The task is to find, among 12 films that contain oxygen, a crystal whose ionisation energy is 3.095 eV within 0.100 eV. Each candidate is calculated in turn with HISS, using the unnamed plane-wave code. Before these calculations, all structures were relaxed with a different method, HSE06.

Before the search, the band gap of each candidate is known from previous calculations, as listed below.

| candidate | crystal structure | film | band gap (eV) |
|---|---|---|---|
| BaY2NiO5(100) | Immm | 3.7 Å | 4.13 |
| ZrO2(110) | P2_1/c | 10.9 Å | 6.04 |
| Mg2V2O7(110) | C2/m | 15.1 Å | 5.11 |
| Ca2Ge3O8(110) | C2/m | 10.3 Å | 5.78 |
| Ba2CuP2O8(001) | C2/m | 13.2 Å | 4.72 |
| MgSiO3(110) | Cmcm | 10.3 Å | 6.18 |
| Zn2GaNO2(100) | Cmc2_1 | 14.4 Å | 3.59 |
| Sr2TiO4(100) | I4/mmm | 7.7 Å | 4.35 |
| La2MgMnO6(11-20) | R-3 | 8.2 Å | 3.71 |
| Sr2SnO4(110) | Cmce | 5.2 Å | 4.32 |
| Ba3ZnN2O(110) | P4/mmm | 14.4 Å | 1.57 |
| Ga2O3(100) | Pbcn | 3.7 Å | 4.45 |

Earlier results for films that contain oxygen show that those with a larger band gap mostly have a higher ionisation energy. This guides the choice of the next candidate.

The calculation for Sr2SnO4(110), the first candidate, gives 5.894 eV. The result is too high. With a smaller band gap of 1.57 eV, Ba3ZnN2O(110) is next and gives 3.031 eV. The match is within the tolerance, so the search over crystals is complete.